For Pt (fcc), which share of Pt replaced by Rh gives a mean nearest-neighbour distance of 2.752 Å within 0.005 Å? Calculations with rev-vdW-DF2 in CP2K answer this. We can run at 0, 25, 50, 75 and 100 % and at no other setting.

Start at 25 %. Result: 2.774 Å. Too high. The direction is not yet known. A probe at 0 % gives 2.797 Å.

A straight line through the last two runs reaches the target at about 49 %. The nearest available setting is 50 %. It gives 2.750 Å. This is within the tolerance. The search ends after three runs.